Finding the share of Co replaced by Ir that gives TiAlCoRu (F-43m) the right volume per atom

The aim here is to find the share of Co replaced by Ir at which the volume per atom of TiAlCoRu (F-43m) reaches 12.805 Å³, within 0.050 Å³. Calculations with PBEsol in the unnamed plane-wave code provide the answer. Because runs can only be performed at 0, 33.3, 66.7 and 100 %, the question comes down to choosing among these settings.

At 66.7 %, the opening run comes out at 13.447 Å³. The result lies above the target. To find out which way to go, a second run is made at 100 %, and it gives 13.748 Å³. That moved away from the target, so the search turns around and tries 0 % on the other side, obtaining 12.791 Å³. This is within the tolerance of the target value, so no further runs are needed.

The following table brings all of the runs together, keeping the order in which they were done.

```
share replaced (%)  volume per atom (Å³)
66.7                              13.447
100                               13.748
0                                 12.791
```